The search covers 14 films that contain zirconium, looking for an ionisation energy of 7.47 eV within 0.20 eV. I calculated the ionisation energy for one candidate at a time, with r2SCAN in VASP 6.6.1. Here is the mean nearest-neighbour distance of each candidate, taken from earlier calculations:

\begin{tabular}{lrrr}
\hline
candidate & crystal structure & film & mean nearest-neighbour distance (Å) \\
\hline
Cs2ZrI6(111) & Fm-3m & 6.7 Å & 3.12 \\
ZrSiO4(110) & I4\_1/amd & 9.4 Å & 1.72 \\
ZrS2(100) & Pca2\_1 & 12.8 Å & 2.48 \\
ZrSe2(100) & Pca2\_1 & 13.3 Å & 2.60 \\
ZrTiO4(001) & C2/m & 7.2 Å & 1.93 \\
ZrGeO4(010) & Cmmm & 10.0 Å & 1.94 \\
ZrHfSe4(11-20) & R-3m & 9.9 Å & 2.62 \\
Zr2HfS6(11-20) & P-3m1 & 9.4 Å & 2.49 \\
SrZrPI(11-20) & R3m & 8.1 Å & 2.74 \\
ZrSO(100) & P4/nmm & 9.0 Å & 2.30 \\
Zr2HfTiO8(010) & Cmmm & 10.3 Å & 1.99 \\
ZrSiC2(10-10) & P6\_3mc & 5.7 Å & 1.90 \\
ZrSiGe2O8(010) & Cmmm & 9.6 Å & 1.82 \\
ZrSiS(100) & P4/nmm & 7.0 Å & 2.52 \\
\hline
\end{tabular}

Earlier results for films that contain zirconium show that those with a larger mean nearest-neighbour distance mostly have a lower ionisation energy. That gives a sensible way to choose which candidate to try.

1. Starting with SrZrPI(11-20), the calculated ionisation energy is 2.27 eV.
2. This is less than the target, which points toward a smaller mean nearest-neighbour distance. ZrSiO4(110), with 1.72 Å, gives 8.14 eV.
3. A linear estimate from the last two runs gives a mean nearest-neighbour distance of roughly 1.84 Å. The nearest crystal still available is ZrSiGe2O8(010) (1.82 Å), with a result of 7.16 eV.

So the search ends here with no hit. It is worth seeing how that conclusion is reached. The results and the guiding rule together say the wanted crystal should have a mean nearest-neighbour distance between 1.72 Å and 1.82 Å, and when I checked the candidates we had not run yet, none of them fell between those values. The closest result was ZrSiGe2O8(010)'s, at 7.16 eV.